The task is to find the pressure at which NiRuSi4 (R-3m) has a lattice parameter c of 19.2848 Å, to within 0.0200 Å. The calculations use PBEsol in VASP. The available settings are 0, 3, 6 and 12 GPa, and no others can be used for a run.

We begin with 0 GPa, which gives 19.3784 Å. The value so far is too high. Since pressure usually shortens the lattice parameters, the next run uses 6 GPa, which gives 19.2183 Å.

The linear estimate from the two latest results is about 3.5 GPa. The closest setting to that is 3 GPa, which gives 19.2951 Å. Since this lies within the tolerance, we stop here.

For reference, all of these runs are collected here in the order they were carried out.

| pressure (GPa) | c (Å) |
|---|---|
| 0 | 19.3784 |
| 6 | 19.2183 |
| 3 | 19.2951 |